Target: a minimum direct gap of 1.377 eV, within 0.060 eV, for one of 10 crystals of space group P3m1. Calculations are done one at a time with r2SCAN in GPAW. The table below gives the formation energy of the candidates as found in earlier calculations.

| candidate | formation energy (eV/atom) |
|---|---|
| Cd3Hg3Te5Se | -0.404 |
| LuMgCuAs2 | -0.928 |
| HgZnTe2 | -0.371 |
| Cd2HgS3 | -0.630 |
| HgCdTe2 | -0.389 |
| Zn5PbTe6 | -0.498 |
| ScGa5N6 | -0.792 |
| Zn5Cd3S8 | -0.905 |
| AlGa7P8 | -0.530 |
| Si5Ge11 | 0.033 |

Among crystals of space group P3m1, a higher formation energy mostly goes with a smaller minimum direct gap, according to earlier results. The choice follows this. For LuMgCuAs2, taken first, the minimum direct gap is 1.539 eV. The result is above target. Next comes ScGa5N6, whose formation energy is higher at -0.792 eV/atom, and it gives 2.481 eV. Contrary to the guide, ScGa5N6 gives a result further from the target. The search goes on with the formation energy as a rough pointer only. Since the value is too high, a crystal with a higher formation energy is chosen next. This is HgZnTe2, with -0.371 eV/atom, and it gives 0.479 eV. By a straight-line estimate the target lies at a formation energy of about -0.560 eV/atom. Next is AlGa7P8 (-0.530 eV/atom), the closest left: 1.797 eV. Drawing a straight line through the two latest points gives a formation energy of roughly -0.479 eV/atom. Zn5PbTe6, with -0.498 eV/atom, is nearest and yields 1.394 eV. Close enough to 1.377 eV, so this crystal is the answer. Stopped after five runs.